At what strain along [0001] under uniaxial stress does BaPbSO (R3m) have a minimum direct gap of 2.63 eV, within 0.01 eV? This is determined by calculation, using LAK in VASP. All structures were first relaxed at the PBE level. Only the settings -2, -1, 0, +1 and +2 % are available for calculation.

The initial run was made at -1 % and gave 2.53 eV.

This is too low, and a single run does not show which way to go, so a second run was made at -2 %. It gives 2.50 eV.

A straight line through the last two runs suggests +2.3 %. The nearest setting that can be used is +2 %, giving 2.62 eV.

That is close enough to the target, and the search stops at this point.

For reference, all runs are tabulated below in chronological order.

| strain (%) | minimum direct gap (eV) |
|---|---|
| -1 | 2.53 |
| -2 | 2.50 |
| 2 | 2.62 |